Among 10 crystals of space group I4/mmm, one with a formation energy of -2.19 eV/atom (tolerance 0.10 eV/atom) is sought. The formation energy is calculated candidate by candidate using PBEsol in SIESTA.

The candidates and their mean nearest-neighbour distance, taken from earlier calculations, are shown below.

| candidate | mean nearest-neighbour distance (Å) |
|---|---|
| Ti3Co4 | 2.4874 |
| NbGa3 | 2.6775 |
| ZrNi2Si2 | 2.3795 |
| Pb4Sb2O | 2.7329 |
| Al2O3 | 1.7736 |
| K2Na3F5 | 2.3375 |
| Sr2CdFeO4 | 2.1181 |
| Nb3Cu4 | 2.5979 |
| RuMo2 | 2.6623 |
| YAu2 | 2.9928 |

Earlier results for crystals of space group I4/mmm show that those with a larger mean nearest-neighbour distance mostly have a higher formation energy, which guides the choice of candidate.

First, YAu2 is calculated: -0.89 eV/atom. The value is above the target. The next candidate has a smaller mean nearest-neighbour distance: Nb3Cu4, at 2.5979 Å, which gives 0.17 eV/atom. Against expectation, the value for Nb3Cu4 is further from the target, so the mean nearest-neighbour distance is only part of the picture. As the result is too high, the search moves to a smaller mean nearest-neighbour distance, choosing Al2O3 (1.7736 Å). This gives -2.97 eV/atom. A straight line through the last two results puts the target at a mean nearest-neighbour distance of about 1.9784 Å. Of the candidates left, Sr2CdFeO4 comes nearest (2.1181 Å), and it gives -2.14 eV/atom. The search is complete after four runs, as this is the crystal sought.